Determination of the strain along [0001] under uniaxial stress at which Si7PbC8 (P3m1) attains a given band gap

For Si7PbC8 (P3m1), the band gap depends on the strain along [0001] under uniaxial stress. The aim is to find the setting that gives 1.48 eV within a tolerance of 0.01 eV, and GFN1-xTB calculations in tblite 0.8.0 are used for this. Only a limited set of settings is available for the calculations, namely -3, -2, -1 and 0 %.

At -2 %, the calculation yields 1.65 eV. This is too high, and from a single run the direction of the next step cannot be known. A second run is therefore made at 0 %, giving 1.48 eV. Since this lies within the tolerance, no further run is needed.